Which of 15 crystals that contain sodium has a band gap of 1.67 eV, within 0.20 eV? We calculate the band gap for one candidate at a time, with HSE06 in VASP. Before these calculations, the structures had been relaxed with a different method, PBEsol.

We already have the mean atomic mass for all of them, as listed below.

| candidate | structure | mean atomic mass (u) |
|---|---|---|
| Na2MgPb | P6_3/mmc | 69.4 |
| NaInTe2 | I4/mcm | 98.3 |
| NaTaO3 | Pnma | 50.4 |
| Na2MnF4 | I4/mmm | 25.3 |
| Na2Pt | P6_3/mmc | 80.4 |
| Na2AlGaO4 | P-3m1 | 25.8 |
| Cs2NaBiF6 | Fm-3m | 61.2 |
| NaTi2SbC | P4/mmm | 50.5 |
| NaAgI2O6 | Pc | 48.1 |
| K5NaSe3 | P-62m | 50.6 |
| Na3Bi | P6_3/mmc | 69.5 |
| Na3As2PI2 | Fmm2 | 62.9 |
| Na2Li2ScNbN4 | Pm | 25.4 |
| KNaLi2Te2 | Pccm | 55.2 |
| NaRhO2 | R-3m | 39.5 |

Earlier results for crystals that contain sodium show that those with a higher mean atomic mass mostly have a smaller band gap. We use this to guide the choice.

Candidate one is KNaLi2Te2, and its band gap is 3.13 eV. That is too high, so the next crystal should have a higher mean atomic mass: Na3Bi, with 69.5 u. It gives 0.26 eV. Fitting a straight line to the last two points suggests a mean atomic mass of about 62.5 u. The candidate closest to that is Na3As2PI2 (62.9 u): 1.72 eV. This crystal meets the target within the tolerance, and the search ends after three runs.